Which of the 13 crystals that contain iodine has a band gap of 2.78 eV, to within 0.20 eV? Calculations with LAK in VASP answer this, taking one candidate at a time. Structures: relaxed with PBE prior to these calculations.

The mean atomic mass of each candidate is already known and is listed below.

<table>
<tr><th>candidate</th><th>structure</th><th>mean atomic mass (u)</th></tr>
<tr><td>Ca4SbPI2</td><td>C2/m</td><td>71</td></tr>
<tr><td>CsKSn2I6</td><td>P4/mmm</td><td>117</td></tr>
<tr><td>Li12IBr2Cl9</td><td>C2/m</td><td>29</td></tr>
<tr><td>Cs2SnI4Br2</td><td>Imm2</td><td>117</td></tr>
<tr><td>Pb2SbI</td><td>P4/mmm</td><td>166</td></tr>
<tr><td>SnSb2P2I2</td><td>R3m</td><td>97</td></tr>
<tr><td>Cs2TeI6</td><td>Fm-3m</td><td>128</td></tr>
<tr><td>BaSrI2F2</td><td>Imma</td><td>86</td></tr>
<tr><td>CaLi2I4</td><td>P-42m</td><td>80</td></tr>
<tr><td>CsRbICl</td><td>R3m</td><td>95</td></tr>
<tr><td>KSnI3</td><td>cubic perovskite</td><td>108</td></tr>
<tr><td>Cs2Cu2I3Cl3</td><td>Cm</td><td>88</td></tr>
<tr><td>Li4ICl3</td><td>R-3m</td><td>33</td></tr>
</table>

Earlier results for crystals that contain iodine show that those with a higher mean atomic mass mostly have a smaller band gap. This guides the choice of the next candidate. Calculation begins with SnSb2P2I2, which gives 0.00 eV. Since the value lies below the target, Li4ICl3 is chosen for its lower mean atomic mass of 33 u. It yields 4.07 eV. Since the value lies above the target, Ca4SbPI2 is chosen for its higher mean atomic mass of 71 u. It yields 1.45 eV. Outcome after three runs: no match. Expected range of mean atomic mass, from the results and the search rule: 33 u to 71 u. Untried candidates in this range: none. Closest result: Li4ICl3, at 4.07 eV.